## Exercise: the pressure that gives Hf4CN2 (Cmme) a chosen density

The density of Hf4CN2 (Cmme) is to reach 13.8 g/cm³, within 0.1 g/cm³, by a suitable choice of pressure. Calculations with r2SCAN in VASP find it. The available settings are limited to 0, 2.5, 5 and 10 GPa.

Start at 0 GPa: the result is 13.3 g/cm³. So far the result is too low, and pressure raises the density. This points to 5 GPa, which gives 13.6 g/cm³.

A linear estimate gives about 8.3 GPa. The nearest setting that can be run is 10 GPa. It gives 13.8 g/cm³. This is within the tolerance, and the search stops here, after three runs.